We want to find the biaxial strain in the (0001) plane that brings the density of Si5PbN8 (R-3m) to 5.67 g/cm³, give or take 0.01 g/cm³, using SevenNet-l3i5 in SevenNet 0.13.0. Runs can be done at -1.5, -0.75, 0, +0.75 and +1.5 %, but not at any setting in between or beyond.

At 0 %, the first result is 5.63 g/cm³. The value we have is too low, and we know that stretching a crystal usually lowers its density. That points us to −0.75 %. This run gives 5.69 g/cm³. The search ends without a match. The neighbouring settings −0.75 % and 0 % give results on either side of 5.67 g/cm³, and neither falls within the tolerance. Closest is −0.75 %, at 5.69 g/cm³. Drawing a straight line between them puts the target at roughly −0.50 %.